I tried to identify which of 11 crystals that contain hafnium has an effective electron mass matching 1.1 mₑ within 0.1 mₑ. For this I ran mBJ calculations in VASP 6.6.1, one candidate at a time. The atomic positions and cell shapes come from a relaxation that I had done before with PBE. From earlier calculations, I already knew the minimum direct gap of each candidate. These values are listed here:

| candidate | minimum direct gap (eV) |
|---|---|
| Zr3HfO8 (Amm2) | 5.16 |
| HfGeO4 (Cmmm) | 3.22 |
| HfSi3C4 (P3m1) | 1.58 |
| Ba3HfSn2O9 (P4/mmm) | 3.06 |
| Hf3Si3N8 (P-6) | 3.31 |
| Zr2HfSnO8 (Amm2) | 4.14 |
| HfPbO3 (cubic perovskite) | 3.51 |
| ZrHfO4 (Cmmm) | 4.63 |
| HfSn3S8 (R-3m) | 1.62 |
| Mg4Hf2SiSnN8 (P1) | 3.79 |
| ZrHf2GeO8 (Amm2) | 3.89 |

Among crystals that contain hafnium, a larger minimum direct gap mostly goes with a larger effective electron mass, according to earlier results. This helped me decide which candidate to try. The first candidate I calculated was ZrHf2GeO8, and its effective electron mass came out as 0.8 mₑ. Because the result was too low, I looked for a larger minimum direct gap and chose Zr3HfO8 at 5.16 eV. I got 1.1 mₑ. That meets the target of 1.1 mₑ within the tolerance, so this is the crystal I wanted, found after two runs.